Which of 11 crystals that contain ruthenium has a formation energy of −2.47 eV/atom, within 0.10 eV/atom? The formation energy is calculated with PBE in CP2K 2026.2, one candidate at a time.

Before starting, the mean atomic mass of each crystal is available, as follows.

| candidate | mean atomic mass (u) |
|---|---|
| NiPtRu6Si4 (Pm) | 81.0 |
| Ru4Si3Ge (P2_1) | 70.1 |
| TiRu2MoSi2 (Pmc2_1) | 67.0 |
| HfRu (CsCl type) | 139.8 |
| RhRuO4 (P2_1/c) | 44.7 |
| BaSrTiRuO6 (P4mm) | 47.0 |
| BaCuRuAs2 (I-4m2) | 90.4 |
| Sr2TiRuO6 (I4/m) | 42.0 |
| Ti2RuRe (Heusler) | 95.8 |
| RuW (Imma) | 142.5 |
| Fe4PdRu (Cmme) | 71.8 |

Guide for the search: among crystals that contain ruthenium, the mean atomic mass and the formation energy have mostly risen together in earlier results, a higher mean atomic mass going with a higher formation energy.

First candidate: TiRu2MoSi2, formation energy −0.58 eV/atom.

Too high, so next a crystal with a lower mean atomic mass: Sr2TiRuO6 (mean atomic mass 42.0 u), which gives −2.49 eV/atom.

This is the crystal sought (target −2.47 eV/atom). Search stopped after two runs.